### Finding the right strain along [110] under uniaxial stress for a target uniaxial stress in Ca3SbAs (Pm-3m)

Using PBE+D3(BJ) in Quantum ESPRESSO, I looked for the strain along [110] under uniaxial stress at which the uniaxial stress of Ca3SbAs (Pm-3m) equals −0.672 GPa to within 0.100 GPa. The settings available to me were limited to -2.4, -1.2, +1.2 and +2.4 %.

I started at +2.4 % and got 1.207 GPa. So far the value was too high. It is well established that more stretching needs more tensile stress, so the next setting to try was +1.2 %, and it gave 0.602 GPa. A straight line through the last two runs reaches the target at about −1.3 %. The nearest setting available is −1.2 %, and it gives −0.631 GPa. Since this is within the tolerance, there was no need for another run.